The objective is an in-plane stress of 2.3 GPa for YN (rock salt), to within 0.6 GPa, by adjusting the biaxial strain in the (001) plane. Each run is a PET-OMat-S calculation in UPET 0.3.1. Calculations are available only at the following settings: -1.6, -0.8, +0.8 and +1.6 %.

The first run, at -0.8 %, gives -2.9 GPa. With the result too low, the next setting is chosen on the side indicated by physics: more stretching needs more tensile stress. The run at +1.6 % returns 5.0 GPa.

From a straight line through the previous two points, the target should be reached at roughly +0.78 %. The next run, at +0.8 %, gives 2.6 GPa. The result agrees with the target of 2.3 GPa within the tolerance, so no further runs are needed.